Among 11 crystals that contain tellurium, the aim was to find one with a formation energy of -0.377 eV/atom within 0.030 eV/atom. The formation energy was calculated for one candidate at a time with r2SCAN in the unnamed code.

The search was guided by the known mean atomic mass of each candidate, given in the table below.

```
candidate           mean atomic mass (u)
ZnBe3Te2S2 (R3m)                    51.5
ZnHgPbTe3 (Imm2)                   142.7
GaInTeS2 (Cc)                       75.3
ZnCu2GeTeSe3 (P1)                   78.7
Ca3SiTe (P-6m2)                     55.2
PdPtTe4 (P2_1/c)                   135.3
Sc2GeTe2S2 (I-4m2)                  68.8
Zn3CdTe2Se2 (Cmm2)                  90.2
GeSnSb2Te5 (Cm)                    119.2
AlAuTe2 (R-3m)                     119.8
MgAg2SnTe4 (I-42m)                 108.6
```

Candidates were selected using the trend found earlier for crystals that contain tellurium: a higher mean atomic mass mostly came with a higher formation energy.

Starting with GeSnSb2Te5, we obtained -0.092 eV/atom. Since the value exceeded the target, the next candidate had a lower mean atomic mass. This was Zn3CdTe2Se2 (90.2 u), which gave -0.661 eV/atom. Fitting a straight line to the last two points gave a mean atomic mass of roughly 104.7 u for the target. The candidate nearest to this, MgAg2SnTe4 (108.6 u), gave -0.381 eV/atom. With this result, the crystal that was looked for had been found.